## Search over biaxial strain in the (001) plane for a chosen in-plane stress of Ge6Te5Se (Cm)

At which biaxial strain in the (001) plane does the in-plane stress of Ge6Te5Se (Cm) come to -1.1 GPa, within 0.1 GPa? The search answers this with r2SCAN calculations in VASP. Calculations are available only at -2, -1, +1 and +2 %.

The search starts at +2 %. The result is 1.0 GPa. A result that is too high calls for a change of setting. The change is chosen because more stretching needs more tensile stress. +1 % is taken next. It yields 0.5 GPa. A linear estimate from the last two runs puts the target near -2.2 %. The closest setting that can be used is -2 %. The run there gives -1.1 GPa. The target of -1.1 GPa is reached within the tolerance. The search ends after three runs.